**Dependence of the lattice parameter b of Fe2Ni3Pt3 (Cmmm) on pressure**

This section finds the pressure giving Fe2Ni3Pt3 (Cmmm) a lattice parameter b of 7.43 Å, within 0.01 Å, using MACE-MPA-0 calculations in MACE 0.3.16. The data set contains runs at 0, 5, 10, 15 and 20 GPa and at no other settings.

Run 1: 0 GPa, result 7.62 Å. 5 GPa is chosen next. The value so far is too high, and pressure usually shortens the lattice parameters. The run with 5 GPa gives 7.58 Å.

Fitting a straight line to the last two results puts the target near 23.8 GPa. The run at 20 GPa, the closest available setting, gives 7.43 Å. The result matches 7.43 Å within the tolerance. The search ends after three runs.

The following table lists every run described above, in order of execution.

| pressure (GPa) | b (Å) |
|---|---|
| 0 | 7.62 |
| 5 | 7.58 |
| 20 | 7.43 |